Finding a crystal of a chosen density among crystals of the CsCl type

Which of 8 crystals of the CsCl type has a density of 7.762 g/cm³, within 0.100 g/cm³? Candidates are calculated one after another with BLYP, run in VASP.

Each candidate's mean atomic mass is known from the start. The values are as follows.

```
candidate  mean atomic mass (u)
PbS                      119.63
InPd                     110.62
CoO                       37.47
AlRu                      64.03
NaCl                      29.22
TaTe                     154.27
PbTe                     167.40
ZnCu                      64.46
```

The choice was guided by earlier results for crystals of the CsCl type: where the mean atomic mass is higher, the density is mostly higher as well. For AlRu, taken first, the density is 7.572 g/cm³. To bring the result up, ZnCu is calculated next, with a higher mean atomic mass of 64.46 u. It gives 7.746 g/cm³. This crystal matches the target, so the search is stopped. Total: two runs.